**A target electron affinity and where to find it among films with (100) faces**

Among 9 films with (100) faces, one is sought whose electron affinity is 3.575 eV within 0.100 eV. Calculations with optB88-vdW in SIESTA are run on one candidate after another. The structures come from an earlier relaxation with PBEsol. We have the band gap for all candidates from earlier calculations. They are listed here.

```
candidate        crystal structure    film  band gap (eV)
Sr2ZrHfO6(100)                I4/m  11.5 Å          3.854
GaIn2As3(100)                I-4m2   6.3 Å          0.339
AlIn2As3(100)                I-4m2   4.2 Å          1.634
MgZnHg3Te5(100)               Imm2   9.1 Å          1.262
LaNbSi2O8(100)               I-4m2  10.3 Å          2.429
Ga2O3(100)                    C2/m   6.0 Å          2.179
Si2Ge2SnC(100)                Imm2   3.6 Å          0.913
BaZnSO(100)                   Cmcm   3.9 Å          3.064
SrZrO3(100)                   Pnma   8.7 Å          3.555
```

Earlier results for films with (100) faces show that those with a larger band gap mostly have a smaller electron affinity. We use this to choose the next candidate.

Candidate one is Si2Ge2SnC(100), which gives 3.949 eV. That is above the target. A crystal with a larger band gap should help, so AlIn2As3(100) (1.634 eV) is next, giving 3.577 eV. That matches 3.575 eV within the tolerance, so this is our crystal.